## Tuning the lattice parameter c of CdO (wurtzite) by share of Cd replaced by Mg

For CdO (wurtzite), we need the share of Cd replaced by Mg at which its lattice parameter c comes to 5.66 Å within 0.03 Å. We find it with SevenNet-0 runs in SevenNet 0.13.0. Runs can only be done at 0, 25, 50, 75 and 100 %.

First, at 100 %: 5.18 Å.
Because the first run already sat at one end of the range and came out too low, the search can only move to one side. With 75 %, the result is 5.43 Å.
Next, a linear estimate: about 52 %. The nearest available setting is 50 %, and it gives 5.65 Å.
Since this falls within the tolerance, no further run is needed.